Question: at what biaxial strain in the (001) plane is the minimum direct gap of BaSe (rock salt) equal to 3.25 eV, within 0.01 eV? Method: G0W0@PBE calculations with VASP 6.6.1. All structures had first been relaxed with a separate method, PBEsol. Keep in mind that runs can be done at -2, -1, 0, +1 and +2 % and nowhere in between.

The search begins at +1 %, which gives 3.34 eV. Too high. To learn which way to move, we run a second time at -1 % and get 3.25 eV. The result is within the tolerance, so no more runs are needed. The search took two runs.